We search for the strain along [100] under uniaxial stress that sets the band gap of Al3B5N8 (Cm) to 3.367 eV within 0.020 eV. Each run uses optB88-vdW in VASP 6.6.1. All structures had been relaxed with r2SCAN before these calculations. Calculations are available only at -2, -1, 0, +1 and +2 %.

The first run, at 0 %, gives 3.476 eV. The result lies above the target. A second run at +2 % is needed to find the direction. It yields 3.520 eV.

The change moved away from the target. The next run is on the opposite side, at -2 %. This yields 3.336 eV. A linear estimate places the target near -1.3 %. The closest available setting is -1 %. The run gives 3.420 eV. The search ends without a setting inside the tolerance. The target, 3.367 eV, falls between the results of the neighbours -2 % and -1 %. Of these, -2 % is closer, at 3.336 eV. A linear estimate places the target at about -1.6 %.